I want to find which of 11 crystals of space group R3m that contain phosphorus has a minimum direct gap of 1.446 eV, within 0.090 eV. I calculate the minimum direct gap for one candidate at a time with HSE06 in the unnamed plane-wave code. Before these runs, the structures were relaxed with r2SCAN.

I list the known mean atomic mass of every candidate here:

```
candidate	mean atomic mass (u)
Ga7As5P2	66.0
In7As6P	91.7
AlGa3As2P2	56.0
Al4SbAs2P	51.3
Ga4In3P7	60.0
Ga7As6P	69.2
AlInP2	50.9
Al7As5P2	44.7
In7As5P2	88.6
AlGa3InP5	50.6
Al7As6P	47.8
```

From what I have seen before for crystals of space group R3m that contain phosphorus, the minimum direct gap tends to fall as the mean atomic mass rises. I pick candidates on that basis.

The first candidate is AlGa3As2P2, and its minimum direct gap comes out as 1.995 eV. Too high. I moved to Ga7As6P, whose mean atomic mass is higher (69.2 u), and got 1.514 eV. This is within tolerance, so the search ends here after two runs.